We look for the biaxial strain in the (010) plane that gives V2Zn2O7 (C2/m) a minimum direct gap of 2.240 eV, to within 0.006 eV, using PBEsol in Quantum ESPRESSO 7.5. We can run the calculations only at 0, +1, +2 and +3 %.

We begin with 0 %, which yields 2.160 eV. The value from the first run, at an end of the range, is too low. The search therefore continues on the remaining side with +2 %, and the result is 2.223 eV.

From the last two runs a straight line gives roughly +2.5 %. We take +3 % as the nearest setting. Result: 2.252 eV. The available settings offer no match. +2 % and +3 % are neighbours whose results enclose 2.240 eV, and both miss it by more than the tolerance. The nearest is +3 %, which gives 2.252 eV, and a straight line between the results crosses the target near +2.6 %.